The aim here is to find the biaxial strain in the (0001) plane at which AlGaO3 (R-3) has a strain normal to the plane of -0.43 %, within 0.09 %. The calculations use PBE in the unnamed plane-wave code. Runs exist for -1.6, -0.8, +0.8 and +1.6 % and for no other settings.

Starting at -1.6 %, we get 0.95 %. The value so far is too high. Since a crystal that is stretched in a plane usually gets thinner across it, the next setting to try is -0.8 %, which gives 0.47 %. From the last two runs, a linear estimate gives roughly +0.70 %. The next run is at +0.8 %, the nearest available, and gives -0.46 %. This is close enough to the target of -0.43 %, and the search ends after three runs.